A search over crystals of space group Cc that contain sulfur for a given bulk modulus

Calculations with PBEsol in VASP are used to identify which of 8 crystals of space group Cc that contain sulfur has a bulk modulus of 34.0 GPa, to within 1.0 GPa. They are done one candidate at a time. Values of the volume per atom from earlier calculations are available for all candidates and are listed below.

| candidate | volume per atom (Å³) |
|---|---|
| BaSeS | 30.6 |
| GaCuSeS | 19.8 |
| SiS2 | 22.9 |
| Ga2TeSeS | 26.6 |
| Si2CSO | 15.7 |
| Ga2S3 | 21.2 |
| In2S3 | 25.4 |
| MgSiS3 | 22.2 |

Among crystals of space group Cc that contain sulfur, a larger volume per atom has mostly been found together with a lower bulk modulus in earlier results. The search makes use of this.

The search opens with Si2CSO. Its bulk modulus is 58.3 GPa. The value is above the target, which points to a larger volume per atom. Accordingly, Ga2S3 (volume per atom 21.2 Å³) is calculated and gives 35.8 GPa. A straight line through the last two results puts the target at a volume per atom of about 21.6 Å³. Of the remaining candidates, MgSiS3 comes nearest (22.2 Å³), and it gives 26.8 GPa. The rule guiding the search and the values computed so far both point to a volume per atom from 21.2 Å³ to 22.2 Å³. Every candidate not yet tried lies outside this interval. The search therefore ends after three runs, with Ga2S3 closest at 35.8 GPa.